Among 11 crystals that contain aluminium, a crystal with a bulk modulus of 139.89 GPa, within 6.00 GPa, is sought. Each bulk modulus comes from a PBE calculation in CP2K, done one candidate after another. Earlier calculations give the volume per atom for each candidate, as listed below.

| candidate | volume per atom (Å³) |
|---|---|
| Al2GaAsP2 (Imm2) | 21.84 |
| Al2Ru (I4/mmm) | 13.98 |
| Ba2NbAlO6 (P4/mmm) | 13.39 |
| Al2Au (antifluorite) | 18.42 |
| SrLi3AlTe4 (P-43m) | 31.52 |
| Al2InBi3 (P3m1) | 35.56 |
| K2AlAgCl6 (Fm-3m) | 26.28 |
| GaAlN2 (P3m1) | 11.26 |
| Al2NiCu (P4/mmm) | 12.73 |
| Al2GaInSb2As2 (Fmm2) | 28.35 |
| TaMnAlRh (F-43m) | 14.13 |

The choice is guided by earlier results for crystals that contain aluminium: those with a larger volume per atom mostly have a lower bulk modulus. Starting with K2AlAgCl6, the bulk modulus comes out as 28.46 GPa. Al2NiCu follows, as its volume per atom of 12.73 Å³ is smaller and the last result was too low. The result is 137.07 GPa. The target of 139.89 GPa is met by Al2NiCu, with 137.07 GPa, after two runs.